We seek the strain along [0001] under uniaxial stress for which the calculated mean nearest-neighbour distance of GaTlAsP (P3m1) equals 2.534 Å within 0.001 Å. All runs use MACE-MPA-0 in MACE. Runs can be carried out at -2, -1, 0, +1 and +2 %, and at no other setting.

The first run, at 0 %, gives 2.525 Å. Result so far: too low. Physical basis for the next step: stretching a crystal usually moves its atoms apart. Next setting: +2 %, giving 2.533 Å. This agrees with the target of 2.534 Å to within the tolerance, which ends the search after two runs.